The target is a maximum gap near the Fermi level of 1.35 eV, within 0.07 eV, among 10 aluminium-doped crystals. We evaluate the candidates singly with r2SCAN in the unnamed code.

The following table collects the distance to the site's neighbours of the candidates, taken from earlier calculations.

```
candidate	crystal structure	defect	mean distance to neighbours (Å)
MgZnO2	Pmn2_1	Al-doped, cell of 32 atoms	1.794
Si5GeN8	I-4	Al-doped, cell of 56 atoms	1.873
CaHgGeSe3	P-6	Al-doped, cell of 36 atoms	2.288
GaP	wurtzite	Al-doped, cell of 48 atoms	2.364
PtS	P4_2/mmc	Al-doped, cell of 32 atoms	2.413
SiGe9	I-4m2	Al-doped, cell of 50 atoms	2.464
CdCN2	R-3m	Al-doped, cell of 64 atoms	1.711
Cd4Te3S	Pmm2	Al-doped, cell of 32 atoms	2.651
MgZn5O6	P3m1	Al-doped, cell of 36 atoms	1.795
ZrSiC2	R3m	Al-doped, cell of 28 atoms	2.116
```

Earlier results for aluminium-doped crystals show that those with a larger distance to the site's neighbours mostly have a smaller maximum gap near the Fermi level. This guides the choice of candidates. We begin with Al-doped Cd4Te3S, which gives 1.04 eV. Too low. The next candidate, Al-doped SiGe9, has a smaller distance to the site's neighbours (2.464 Å) and yields 0.54 eV. The result for Al-doped SiGe9 moves away from the target, against the rule of thumb, so the distance to the site's neighbours is not all that counts. The search goes on. Since the value lies below the target, we choose a smaller distance to the site's neighbours and calculate Al-doped CaHgGeSe3 (2.288 Å), which gives 0.76 eV. A linear estimate from the last two results suggests a distance to the site's neighbours of about 1.816 Å. Among those left, Al-doped MgZn5O6 is closest with 1.795 Å. Its result is 1.36 eV. It is the crystal the search is after, so no further candidate is checked.